Using PBE in VASP, runs at several settings of strain along [010] under uniaxial stress are made until the uniaxial stress of Fe3Co (Cmmm) lies within 0.7 GPa of 3.7 GPa. At settings other than -3, -1.5, +1.5 and +3 %, no runs are possible.

Starting at +3 %, the result is 6.7 GPa. Known from physics: more stretching needs more tensile stress. With the current value too high, the search moves to -1.5 % and obtains -3.5 GPa.

From the last two runs, a linear estimate gives about +1.7 %. Of the settings available, +1.5 % is nearest: 3.5 GPa. That result is close enough to the target of 3.7 GPa, and the search stops after three runs.